# Tuning the mean nearest-neighbour distance of Ta (bcc) by varying the share of Ta replaced by Fe

The task is to find the share of Ta replaced by Fe that gives Ta (bcc) a mean nearest-neighbour distance of 2.5733 Å within 0.0200 Å. Each run is an EAM calculation in LAMMPS. Runs are restricted to the following settings: 0, 25, 50, 75 and 100 %.

At 0 %, the first calculation gives 2.8601 Å. The first result, taken at the outermost setting, exceeded the target. The search can only move one way from there, so 25 % followed, giving 2.7365 Å. A linear estimate from the last two points puts the target near 58 %. The closest setting that can be run is 50 %, and it gives 2.6199 Å. The change was in the right direction but fell short, so I continued to 75 %, which gives 2.5037 Å. The target of 2.5733 Å lies between the results for the neighbouring settings 50 % and 75 %, but neither is within the tolerance. The closer one is 50 %, at 2.6199 Å. A straight line between the two results reaches the target at about 60 %.